The search seeks, among 14 films that contain silicon, one with a work function of 4.35 eV to within 0.04 eV, calculating each candidate in turn with PBEsol in the unnamed plane-wave code. Earlier calculations provide the mean nearest-neighbour distance for every candidate, as shown below.

| candidate | crystal structure | film | mean nearest-neighbour distance (Å) |
|---|---|---|---|
| BaPt4Si4(001) | I4/m | 4.6 Å | 2.4914 |
| YNi2Si2(100) | I4/mmm | 7.9 Å | 2.3654 |
| MnFePdSi(110) | F-43m | 4.1 Å | 2.3998 |
| TiSi2(001) | – | 11 Å, Ti at the surface | 2.5080 |
| LaRhSi3(100) | I4mm | 8.5 Å | 2.5077 |
| ThRhSi3(100) | I4mm | 8.5 Å | 2.4917 |
| NiPdSi4(11-20) | R-3m | 5.9 Å | 2.3488 |
| TiRu2Si(110) | Heusler | 10.5 Å | 2.5258 |
| Co2IrRuSi4(001) | – | 9 Å, Ir at the surface | 2.3297 |
| MoSiGe(110) | I4mm | 11.5 Å | 2.5646 |
| Rh2SiGe(010) | Pmc2_1 | 19.3 Å | 2.3853 |
| SiSn2Pb(010) | P2_1/m | 4.4 Å | 2.7714 |
| Si2GeC(11-20) | P3m1 | 8.5 Å | 2.0024 |
| Mg2Si(311) | antifluorite | 5.7 Å | 2.5384 |

Candidates are selected according to a trend among films that contain silicon: earlier results show that a larger mean nearest-neighbour distance mostly goes with a smaller work function.

The first candidate, SiSn2Pb(010), gives a work function of 4.12 eV.

Too low, so the search turns to a smaller mean nearest-neighbour distance, choosing MoSiGe(110) (2.5646 Å), which gives 4.27 eV.

A straight line through the last two results puts the target at a mean nearest-neighbour distance of about 2.4543 Å. Of those left, BaPt4Si4(001) comes nearest (2.4914 Å) and gives 4.83 eV.

The last two results, joined by a straight line, point to a mean nearest-neighbour distance near 2.5541 Å. Among those left, Mg2Si(311) at 2.5384 Å is closest, and it gives 4.32 eV.

It is thus the crystal sought, found after four runs.